Matching a wanted minimum direct gap within crystals of four elements

Among 14 crystals of four elements, the workflow searches for one with a minimum direct gap of 1.29 eV within 0.30 eV. The minimum direct gap is obtained from GLLB-SC calculations in GPAW, one candidate at a time. The crystal structures used here were relaxed beforehand with PBE.

Each candidate's mean atomic mass is already known. The table below lists these values.

| candidate | structure | mean atomic mass (u) |
|---|---|---|
| MgTi2CdO6 | R3 | 32.84 |
| Mg2Zn2Te3Se | Pmm2 | 80.14 |
| Si4GeSnN8 | Pm | 29.70 |
| Li2MgSi2O6 | R-3 | 17.30 |
| HfTiPb2S6 | Pmm2 | 83.31 |
| AlGaIn2As4 | Fmm2 | 78.25 |
| MgHg3SeS3 | Pm | 100.15 |
| SiGePb2C4 | P3m1 | 70.39 |
| NaMgBO3 | C2/c | 17.68 |
| Mg2Zn2SeS3 | Pm | 44.32 |
| MgZn2Hg3S6 | P3m1 | 79.10 |
| Cs2SnICl5 | I4mm | 76.52 |
| Ca2Mg4Bi3As | Cm | 87.92 |
| K4BeAsP | R3m | 38.76 |

For crystals of four elements, earlier results indicate that the minimum direct gap is mostly smaller where the mean atomic mass is higher. The search uses this to decide which candidate to try. Starting with K4BeAsP, the calculated minimum direct gap is 3.23 eV. The last result exceeds the target, so Cs2SnICl5 is calculated next, with a higher mean atomic mass of 76.52 u. It gives 3.27 eV. Contrary to the rule of thumb, Cs2SnICl5 lies further from the target than the previous candidate. This shows that the mean atomic mass is not the only factor, and the search goes on. Since the value is too high, a candidate with a higher mean atomic mass is chosen next. This is MgHg3SeS3, whose mean atomic mass is 100.15 u, and its result is 0.72 eV. The last two results, joined by a straight line, meet the target at a mean atomic mass of about 94.87 u. Of the remaining crystals, Ca2Mg4Bi3As (87.92 u) is closest. It gives 1.38 eV. With this result inside the tolerance, the crystal is identified, and the workflow stops after four runs.